Out of 13 crystals of three elements, we want one whose effective electron mass comes to 0.40 mₑ, with a tolerance of 0.04 mₑ. The effective electron mass is computed with SCAN in GPAW, one candidate after another. Before running these calculations, we relaxed all structures with PBEsol. From earlier calculations we already know the band gap of every candidate. The values are collected here:

| candidate | structure | band gap (eV) |
|---|---|---|
| Y2Si2O7 | C2/m | 5.5 |
| LaLuO3 | P3m1 | 4.5 |
| MgZnSe2 | P3m1 | 2.2 |
| Zr3Hf2O10 | C2/m | 4.0 |
| ScInN2 | P4/mmm | 1.0 |
| Cu4ICl3 | P-43m | 1.0 |
| LiGe2N3 | Cmc2_1 | 3.4 |
| Ba2SeO | P4/mmm | 1.8 |
| NbGaO4 | C2/m | 4.1 |
| SiGeO4 | P2_1/c | 3.7 |
| In2BP3 | I-4m2 | 0.5 |
| Si3GeO8 | C2 | 5.5 |
| Ga3AlAs4 | I-42m | 1.1 |

The choice is guided by what earlier results show for crystals of three elements: where the band gap is larger, the effective electron mass is mostly larger as well. The search begins with Y2Si2O7. Its effective electron mass is 0.54 mₑ. That is too high, so we move to a crystal with a smaller band gap: LaLuO3, at 4.5 eV. It gives 1.10 mₑ. The result for LaLuO3 breaks the rule of thumb, a reminder that the band gap is not the only factor. The search continues. We are above the target. The next crystal, Ba2SeO, has a smaller band gap (1.8 eV) and gives 0.39 mₑ. That matches the target within the tolerance, and the search ends with this crystal.